Aim: to find which of 12 crystals that contain chlorine has a volume per atom of 33.97 Å³, within 0.40 Å³. The volume per atom is calculated with rev-vdW-DF2 in CP2K, one candidate at a time. For each candidate the mean atomic mass is known in advance. The table gives these values.

| candidate | structure | mean atomic mass (u) |
|---|---|---|
| K2PbClF6 | Fm-3m | 43.5 |
| NaInCl4 | R-3m | 46.6 |
| LuYCl6 | C2 | 59.6 |
| Cs2CdSnBr2Cl4 | I4/mmm | 79.9 |
| ScInPCl | P4mm | 56.5 |
| CsAgCl2 | P4/nmm | 77.9 |
| NbAlBi2Cl2 | P2/m | 101.5 |
| CsSnCl3 | Pnma | 71.6 |
| SrCaBr2Cl2 | R3m | 59.7 |
| CaCl2 | fluorite | 37.0 |
| Rb2AlTlCl6 | P4/mmm | 61.5 |
| NaLiCl2 | P4/mmm | 25.2 |

Earlier results for crystals that contain chlorine show that those with a higher mean atomic mass mostly have a larger volume per atom. This guides the choice of candidates.

SrCaBr2Cl2 is calculated first, giving a volume per atom of 29.47 Å³.

Since the value lies below the target, Cs2CdSnBr2Cl4 is chosen for its higher mean atomic mass of 79.9 u. Its result is 33.98 Å³.

That identifies the crystal in question, and the search stops here.